**Band gap of Cd2WMoO8 (P2) as a function of strain along [001] under uniaxial stress**

At which strain along [001] under uniaxial stress does the band gap of Cd2WMoO8 (P2) reach 2.51 eV, within 0.01 eV? We answer this with PBE+rVV10L calculations in VASP 6.6.1. Calculations are available only at -2.4, -1.2, 0, +1.2 and +2.4 %.

The first run, at +2.4 %, gives 2.38 eV. Since the first run used an end setting and fell short, the remaining candidates lie on one side only. The next run, at 0 %, gives 2.48 eV.

From a straight line through the last two points, the target lies near -0.7 %. The run at -1.2 %, closest to it, yields 2.51 eV. The result lies within tolerance, so the search stops after three runs.